Calculations with PW91 in GPAW 26.7.0 are used to find at which biaxial strain in the (0001) plane the minimum direct gap of MgCdSn2O6 (R3) comes to 1.854 eV, within 0.020 eV. All structures had first been relaxed with PBE. Runs could be performed at -2, -1, 0, +1 and +2 % and at no other settings.

To begin with, a run at 0 % gives 1.714 eV. Too low as it stands, the result leaves the direction open, so the next run is placed at +2 %. It gives 1.512 eV.

By a linear estimate from the last two runs, the target lies at about −1.4 %. At −1 %, the nearest setting available, the value is 1.794 eV. A straight line through the last two runs reaches the target at about −1.6 %. The nearest available setting is −2 %, which gives 1.858 eV. Since this is within the tolerance of the target value, the search was complete after four runs.